We seek, among 12 crystals that contain niobium, one whose formation energy is -0.483 eV/atom within 0.100 eV/atom, calculating the formation energy of one candidate at a time with PBE in SIESTA.

Each candidate, with its mean atomic mass, which is already known:

\begin{tabular}{lrr}
\hline
candidate & structure & mean atomic mass (u) \\
\hline
TaNb & CsCl type & 137 \\
Nb3Co2NiRu6 & Pmm2 & 88 \\
TaNbCN & Pma2 & 75 \\
Hf2TiNbO8 & P-1 & 52 \\
Nb3CN2 & P-6m2 & 53 \\
TaNbV2O8 & C222 & 42 \\
Ta5NbCN2 & P1 & 115 \\
Nb3WO8 & C2/m & 49 \\
NbCoNiIr & Pmmm & 101 \\
TiNbCrN3 & Imm2 & 39 \\
Ta3Nb & Fm-3m & 159 \\
TaNbP2O8 & Immm & 39 \\
\hline
\end{tabular}

In earlier results for crystals that contain niobium, the formation energy is mostly higher where the mean atomic mass is higher. This is used to select among the candidates.

Starting with Nb3Co2NiRu6, the formation energy comes out as -0.162 eV/atom. Above the target, so the choice moves to a lower mean atomic mass. Nb3CN2 (53 u) gives -1.020 eV/atom. A straight line through the last two results puts the target at a mean atomic mass of about 75 u. Nearest among those left: TaNbCN (75 u), which gives -0.954 eV/atom. The search stops here with no crystal found for the target of -0.483 eV/atom. By the rule of the search and the results so far, the mean atomic mass must lie between 75 u and 88 u, but every untried candidate lies outside this range. The closest result was that of Nb3Co2NiRu6, -0.162 eV/atom. Total: three runs.